We want to find the pressure at which the mean nearest-neighbour distance of BaSnSO2 (P4/mmm) reaches 2.3347 Å, within 0.0030 Å. To answer this, we run PBEsol calculations in VASP. Calculations can be run only at the settings 0, 2.5, 5 and 10 GPa.

Our starting point is 10 GPa. There the result is 2.3058 Å.

The result is too low. Physics helps with the next choice here: pressure usually brings the atoms closer together. Following this, we move to 2.5 GPa, which gives 2.3494 Å.

By a linear estimate through the last two runs, the target lies near 5.0 GPa. The run at 5 GPa, the nearest available setting, gives 2.3333 Å.

Since this falls within the tolerance, the search ends after three runs.